I wanted to find the biaxial strain in the (001) plane at which NaBiP2Se6 (P2_1) has a volume per atom of 27.141 Å³, give or take 0.030 Å³, and used PBE in VASP 6.6.1 to get there. Keep in mind that I can only compute at -1, -0.5, 0, +0.5 and +1 %.

My first run was at 0 %, which gives 26.856 Å³. The current value is too low. I went to +1 % because stretching a crystal usually gives it more volume, and that run returned 27.146 Å³. That meets the target within the tolerance, after two runs.